**Screening crystals that contain titanium for a given maximum zone-centre phonon frequency without LO shift**

Target: a maximum zone-centre phonon frequency without LO shift of 382.17 cm⁻¹, within 10.00 cm⁻¹. Candidates: 15 crystals that contain titanium. Method: PET-OMat-S in UPET, one candidate per run.

Previous calculations provide the following bulk modulus for the candidates.

| candidate | structure | bulk modulus (GPa) |
|---|---|---|
| HfTiNbWN4 | P2/m | 293.4 |
| HfTiS4 | Pc | 94.6 |
| Hf2TiSi6 | C222 | 132.3 |
| ZrTiSi2Ge2 | F222 | 116.2 |
| Ti2NbMoSi4 | Pmm2 | 143.3 |
| TiNbAl2 | Pmmm | 125.9 |
| TiVN2 | P4/mmm | 281.6 |
| ZrTiSiGe | Pmmm | 112.8 |
| TiCoNiSi3 | R3m | 151.4 |
| Ti6CrSiC4 | P-6m2 | 200.0 |
| ZrTi2WN4 | P-3m1 | 264.4 |
| TiIrSi2 | Pmmm | 175.9 |
| TiTa5C6 | P-3m1 | 304.1 |
| Ca2TiRuO6 | P4/mmm | 173.8 |
| TiAlIrRu | P4mm | 213.5 |

For crystals that contain titanium, earlier results link a higher bulk modulus to a higher maximum zone-centre phonon frequency without LO shift in most cases. Candidates are chosen with this in mind.

Run 1: ZrTi2WN4, with a maximum zone-centre phonon frequency without LO shift of 569.08 cm⁻¹.

The result exceeds the target. Next comes TiIrSi2, whose bulk modulus is lower at 175.9 GPa. Result: 384.69 cm⁻¹.

With this result inside the tolerance, the crystal is identified and the search is complete after two runs.